The target was a volume per atom of 11.94 Å³ for TiVO4 (Cm), within 0.01 Å³, reached by varying the strain along [010] under uniaxial stress. The calculations used PBE in VASP. Runs were possible only at 0, +1, +2 and +3 %.

At 0 %, the first run gave 11.89 Å³. The last value came out too low. As stretching a crystal usually gives it more volume, the appropriate side was clear, and +2 % produced 11.99 Å³. A straight line through the two latest runs gave about +1.0 % for the target, so the next run was at +1 %, the closest available. It gave 11.94 Å³. This was within the tolerance, and the search for 11.94 Å³ ended after three runs.